This search looked among 12 crystals that contain chlorine for one with a band gap of 4.0 eV, within 0.2 eV, calculating one candidate after another with PBE in VASP. These calculations used structures relaxed previously with PBE+D3(BJ). The candidates, with their mean atomic mass as already known:

```
candidate	mean atomic mass (u)
ScTaBi2Cl2 (P2/m)	119.13
ZnCdCl4 (P2/m)	53.27
ScTaAs2Cl2 (P2/m)	74.44
SnCl4 (P2/c)	52.10
TiCl4 (P2/c)	37.93
TiPbI3Cl3 (P3)	92.76
Al2Cu2Bi2S3Cl8 (P6_3/m)	57.58
ZnCdCl4 (C2/m)	53.27
AgBiPCl (Pmn2_1)	95.82
MgCdCl4 (C2/m)	46.42
NbS2Cl2 (C2/m)	45.59
HfCl4 (P2/c)	64.06
```

Earlier results for crystals that contain chlorine showed that those with a higher mean atomic mass mostly had a smaller band gap. This guided the choice of candidates. ZnCdCl4 (C2/m) came first and gave a band gap of 3.7 eV. This was too low, so a crystal with a lower mean atomic mass came next: MgCdCl4, whose mean atomic mass was 46.42 u. It gave 3.9 eV. Its result matched 4.0 eV within the tolerance, which made it the crystal looked for.